# Finding the biaxial strain in the (10-10) plane that gives Mn4HgPb (P-6m2) the wanted maximum atomic spin moment

Let's find which biaxial strain in the (10-10) plane brings the maximum atomic spin moment of Mn4HgPb (P-6m2) to 3.494 μB, within 0.010 μB. The calculations use PBEsol in Quantum ESPRESSO. The set of possible runs is limited to -2.4, -1.2, 0, +1.2 and +2.4 %.

Our first setting is 0 %, and it gives 3.400 μB.

The result is too low. To find out which direction helps, we make a second run at -2.4 %, which comes out at 3.278 μB.

A linear estimate from the last two points puts the target near +1.8 %. So we go to +2.4 %, the closest available setting, and get 3.499 μB.

Since this is within the tolerance of the target value, there is no need for another run.